We search 13 crystals that contain gallium for one whose shear modulus equals 21.8 GPa within 2.0 GPa. Each candidate requires a calculation with MACE-MPA-0, carried out in MACE 0.3.16. The table below lists the formation energy of every candidate, taken from earlier calculations.

```
candidate   structure  formation energy (eV/atom)
TiMnGa2          Pmmm                      -0.313
Ga2GeO5          C2/c                      -1.903
Ga2Ru            Fddd                      -0.383
GaIn4Sb4N          Cm                      -0.005
Ga2In2Sb3P         Cm                      -0.144
AlGaIn2O6          Pm                      -2.140
BaSrAlGa7          Cm                      -0.427
GaIn3Sb4         Pmm2                      -0.126
Y3Sc2GaN6        C2/m                      -1.411
Ba2NbGaO6      P4/mmm                      -2.713
SrZrGa2Ag2       Imm2                      -0.282
Ga4SbAs2P        Pmm2                      -0.304
LaGaInCo         Cmmm                      -0.395
```

Since earlier results for crystals that contain gallium show that a higher formation energy mostly comes with a lower shear modulus, the candidates are chosen with this in mind.

Starting with SrZrGa2Ag2, the shear modulus is found to be 33.4 GPa.

The value is above the target, which points to a higher formation energy. Accordingly, GaIn4Sb4N (formation energy -0.005 eV/atom) is calculated and gives 18.8 GPa.

The last two results indicate, by a linear estimate, a formation energy of roughly -0.062 eV/atom. Among those left, GaIn3Sb4 with -0.126 eV/atom is nearest, and its result is 19.4 GPa.

The value is below the target, which points to a lower formation energy. Accordingly, Ga2In2Sb3P (formation energy -0.144 eV/atom) is calculated and gives 21.8 GPa.

With this value the target of 21.8 GPa is met within the tolerance, and this crystal is taken as the one sought.